The task is to find which of 16 crystals of two elements has a Young's modulus of 136.69 GPa, within 10.00 GPa. We calculate the Young's modulus for one candidate at a time with RPBE in SIESTA. For each candidate, the volume per atom is known from previous calculations:

```
candidate	structure	volume per atom (Å³)
CdTe	wurtzite	37.3
Al2Co	I4/mmm	13.0
In2O3	R-3c	13.9
MgTe	wurtzite	35.9
ZrO2	P4_2/mnm	13.3
Sr3In	Fm-3m	41.9
SnC	zinc blende	17.1
ZrW	Cmmm	18.9
WC	zinc blende	13.2
CoAu	P4/mmm	15.2
AlSb	wurtzite	30.9
ZrC	NiAs type	13.2
GaN	wurtzite	12.2
HfN	rock salt	12.0
WS3	ReO3 type	26.3
ZnSe	zinc blende	24.5
```

The choice is guided by what earlier results show for crystals of two elements: where the volume per atom is larger, the Young's modulus is mostly lower.

For Sr3In, the first crystal we try, the result is 19.89 GPa.

Too low. We pick AlSb, whose volume per atom is smaller at 30.9 Å³, and obtain 73.82 GPa.

From a straight line through the last two results, the target should sit at a volume per atom of about 18.1 Å³. ZrW, with 18.9 Å³, is the nearest remaining candidate and gives 132.15 GPa.

This is the crystal we were looking for, so the search stops here.